The question here is simple: which biaxial strain in the (0001) plane gives CrS2 (CdI2 type) a Fermi velocity of 2.715 ×10⁵ m/s, to within 0.006 ×10⁵ m/s? We answer it step by step with rev-vdW-DF2 calculations in VASP 6.6.1. Runs are possible at -0.8, 0, +0.8 and +1.6 %, and at no other settings in between or beyond these.

Starting at +1.6 %, we obtain 2.747 ×10⁵ m/s. Our first run sat at one end of the range of settings, and the value it gave was too high. The only way forward is towards the other end, so we try 0 % next and obtain 2.702 ×10⁵ m/s.

Using a linear estimate based on the last two runs, the target should lie at about +0.46 %. We try +0.8 %, the nearest available setting, which gives 2.733 ×10⁵ m/s. The search stops here without a setting that works. For 0 % and +0.8 %, which sit side by side among the available settings, the results lie either side of 2.715 ×10⁵ m/s but both fall outside the tolerance. The better of the two is 0 %, at 2.702 ×10⁵ m/s. A straight line between them crosses the target at about +0.34 %.